Which strain along [010] under uniaxial stress gives Na2SeO4 (Cmcm) a mean nearest-neighbour distance of 1.832 Å, within 0.001 Å? Calculations with r2SCAN in VASP 6.6.1 will tell us. Our options for the calculation are -1.5, -0.75, 0, +0.75 and +1.5 %. Any answer has to be one of these.

Our first run is at 0 %, and it returns 1.836 Å. We are too high at this point. The physics helps here: stretching a crystal usually moves its atoms apart. So we move to -1.5 %, and that gives 1.832 Å. That is within the tolerance, so we stop.